Here it is shown how one of 11 crystals that contain tantalum can be found with a formation energy within 0.0200 eV/atom of −0.9095 eV/atom. Each calculation is made with PET-MAD-S 1.6 in UPET 0.3.1 and covers a single candidate.

The mean nearest-neighbour distance of each candidate is known from earlier calculations and is listed in the following table.

```
candidate,mean nearest-neighbour distance (Å)
LuTa2BiSe8 (Cm),2.55
TaWMo3P5 (P3m1),2.46
Hf2Ta3C5 (C2/m),2.24
TaNb2CN2 (Immm),2.18
TaNbC2 (P3m1),2.23
Ta4CN2 (I4/mmm),2.17
Ti2Ta2NbVSi12 (C2),2.53
TiTaSi4 (C2/m),2.48
Ta2Nb3CN4 (I4/mmm),2.18
TaVP2 (Pmm2),2.45
Ta3Pd2 (I4/mmm),2.74
```

From earlier results it is known that, for crystals that contain tantalum, the formation energy is mostly higher when the mean nearest-neighbour distance is larger. This rule, which is limited to crystals that contain tantalum, is followed here. The first candidate is TaNb2CN2, for which a formation energy of −1.0083 eV/atom is obtained. A larger mean nearest-neighbour distance should bring the value up, so Hf2Ta3C5 is chosen, with 2.24 Å. Its result is −0.9051 eV/atom. This result lies within the tolerance, and the search among the crystals is stopped here after two runs.